## Searching crystals of three elements for a given longitudinal speed of sound

Target: a longitudinal speed of sound of 2.5 km/s, within 0.1 km/s. Candidates: 12 crystals of three elements. Each is calculated in turn with PET-OMat-S+D3(BJ), using UPET. The volume per atom of each candidate is known from earlier calculations and listed below.

```
candidate,structure,volume per atom (Å³)
Al5InAs6,C222,23.614
Al2PN,R3m,14.784
Hg4Te3Se,P-43m,33.758
K8Se3S,Pm-3m,35.800
Zn2TeSe,I-42d,25.321
Hg2TeS,P3m1,30.510
KMnF3,cubic perovskite,15.197
MgZnSe2,P3m1,24.285
Hf2CN4,P-3m1,12.187
TiWO5,C2,11.400
Ga5InAs6,P3m1,23.870
Cs5Sr2Sb3,I4/mmm,47.773
```

In earlier results for crystals of three elements, volumes per atom and longitudinal speeds of sound mostly move in opposite directions. A larger volume per atom thus suggests a lower longitudinal speed of sound.

1. Al5InAs6 is calculated first and gives 5.4 km/s.
2. Too high, so next a crystal with a larger volume per atom: Cs5Sr2Sb3, at 47.773 Å³. It gives 2.6 km/s.

The search is over: this is the crystal sought. Total: two runs.